This part of the work searches over biaxial strain in the (001) plane for ZnSe (zinc blende) until its in-plane stress matches 0.663 GPa to within 0.100 GPa, using PET-MAD-S 1.6 calculations in UPET. We can carry out the calculations at -1.5, -0.75, +0.75 and +1.5 %, and at no other settings.

First up is the run at −1.5 %, which gives −1.242 GPa. So far the result is too low. Since more stretching needs more tensile stress, we moved to −0.75 % next, and that gave −0.590 GPa. A linear estimate from the last two runs points to about +0.69 %. The nearest available setting is +0.75 %, and it gives 0.626 GPa. We are now within the tolerance of the target, so no further runs are needed. In total the search took three runs.

For reference, the full set of runs follows in the order they were carried out.

<table>
<tr><th>strain (%)</th><th>in-plane stress (GPa)</th></tr>
<tr><td>−1.5</td><td>−1.242</td></tr>
<tr><td>−0.75</td><td>−0.590</td></tr>
<tr><td>0.75</td><td>0.626</td></tr>
</table>